Finding the strain along [11-20] under uniaxial stress that gives Li2Mn3CoO8 (R-3m) a chosen mean nearest-neighbour distance

This section searches for the strain along [11-20] under uniaxial stress that brings the mean nearest-neighbour distance of Li2Mn3CoO8 (R-3m) to 1.948 Å, to within 0.001 Å, using MACE-MPA-0 calculations in MACE. Runs are possible at 0, +1, +2 and +3 %, and not at any setting in between.

At +1 %, the first run yields 1.951 Å. This lies above the target. To see which way the value moves, a second run is made at +3 %, which gives 1.944 Å.

Following a straight line through the last two runs, the target lies near +1.9 %. The next run uses +2 %, the nearest setting, and gives 1.948 Å. This is within the tolerance of the target, so the search ends after three runs.